The aim was a Fermi velocity of 3.613 ×10⁵ m/s for TiRh (P4/mmm), with a tolerance of 0.010 ×10⁵ m/s, reached by varying the strain along [001] under uniaxial stress. All runs were done in GPAW at the rSCAN level. All crystals were taken in structures that had already been relaxed with r2SCAN. Runs were available for -3, -1.5, 0, +1.5 and +3 %, and only for these.

At 0 %, the starting point, the result was 3.542 ×10⁵ m/s. Too low so far. The direction could not be told from one run, so a run at −1.5 % was added, which gave 3.465 ×10⁵ m/s.

From the last two runs, a linear estimate placed the target near +1.4 %. Since +1.5 % was the closest available setting, it was used, giving 3.607 ×10⁵ m/s. The result lay within the tolerance of the target, so no further runs were made.